# Screening crystals of space group I-4 by formation energy

The task is to find, among 10 crystals of space group I-4, one with a formation energy of −0.6270 eV/atom, to within 0.0900 eV/atom. Each candidate needs its own MACE-MPA-0+D3(BJ) calculation in MACE. For each candidate we already know the mean nearest-neighbour distance from previous calculations, as the table shows.

| candidate | mean nearest-neighbour distance (Å) |
|---|---|
| GaInCdSe4 | 2.498 |
| NaLaZrHfO6 | 2.168 |
| Hg2GeSnAs4 | 2.530 |
| GeSnO4 | 1.801 |
| LiGa2AgSe4 | 2.461 |
| RbLaAu4O8 | 2.112 |
| NaLaAu4O8 | 2.100 |
| KLaAu4O8 | 2.108 |
| CsLaAu4O8 | 2.119 |
| MgZrHfPbO6 | 2.150 |

Among crystals of space group I-4, those with a larger mean nearest-neighbour distance mostly have a higher formation energy in earlier results, and this guides our choice.

The first candidate is NaLaZrHfO6, and its formation energy comes out as −3.4208 eV/atom. Too low, so you choose Hg2GeSnAs4, whose mean nearest-neighbour distance is larger at 2.530 Å. The calculation gives 0.0678 eV/atom. A linear estimate from the last two results points to a mean nearest-neighbour distance near 2.458 Å. The closest remaining candidate is LiGa2AgSe4 (2.461 Å), which yields −0.6847 eV/atom. The value is close enough to −0.6270 eV/atom, so this crystal is the answer.